This section searches 10 crystals of four elements for one with a minimum direct gap of 0.841 eV within 0.100 eV. Each candidate's minimum direct gap is calculated in turn with AM05, using Quantum ESPRESSO 7.5.

The formation energy of each candidate is known from earlier calculations and is listed below.

| candidate | formation energy (eV/atom) |
|---|---|
| MgHgTeSe (R3m) | −0.59 |
| Mg2Hg2SeS3 (P3m1) | −0.69 |
| La2YScO6 (P3m1) | −3.33 |
| MgZn2BeTe4 (P3m1) | −0.43 |
| BaCaLi2As2 (P-3m1) | −0.99 |
| LiScRhSb (F-43m) | −0.86 |
| Sc2HfGeO7 (Cm) | −2.96 |
| BaCaLi2Sb2 (P-3m1) | −0.94 |
| Y2ScAlO6 (P-6m2) | −3.35 |
| La2YAlO6 (P3m1) | −2.99 |

For crystals of four elements, previous results indicate that the minimum direct gap is mostly smaller where the formation energy is higher, and the search makes use of this. MgHgTeSe is taken first, and its minimum direct gap is 0.252 eV. This is too low, so a crystal with a lower formation energy comes next: BaCaLi2As2, whose formation energy is −0.99 eV/atom. It gives 0.846 eV. With this the search is complete after two runs: this is the crystal required.